For Si (diamond), I searched for the biaxial strain in the (110) plane that sets its strain normal to the plane to 1.2 %, within 0.2 %, using PET-MAD-S 1.6 in UPET 0.3.1. The settings available to me were limited to -3, -1.5, +1.5 and +3 %.

My first run, at +1.5 %, gives -0.8 %.

So far the value was too low. It is well established that a crystal that is stretched in a plane usually gets thinner across it, so the next setting to try was -1.5 %, and it gave 0.8 %.

I moved the right way but fell short, so next came -3 %, which gives 1.8 %.

In the end no setting did the job. -3 % and -1.5 % are neighbours in the range, and the target of 1.2 % lies between their results, but neither lands within the tolerance. The closer of the two is -1.5 %, with 0.8 %. A straight line between them would reach the target at about -2.1 %.

I have gathered all of these runs in the table that follows, listed in the order I ran them.

| strain (%) | normal strain (%) |
|---|---|
| 1.5 | -0.8 |
| -1.5 | 0.8 |
| -3 | 1.8 |